Runs at different values of the pressure were performed with PET-OMAD-S in UPET in order to bring the volume per atom of GeSn (I-4m2) to 22.51 Å³, within 0.08 Å³. Only the settings 0, 2, 4 and 6 GPa could be sampled in the runs.

The initial run is performed at 2 GPa and gives 21.91 Å³. The last value was found to be too low. This points to the side of 0 GPa, because pressure lowers the volume per atom, and a value of 22.54 Å³ was obtained with that setting. The target value, 22.51 Å³, is thus reached within the tolerance, and the search was stopped. The setting that would give exactly 22.51 Å³ is estimated by interpolation to be about 0.10 GPa.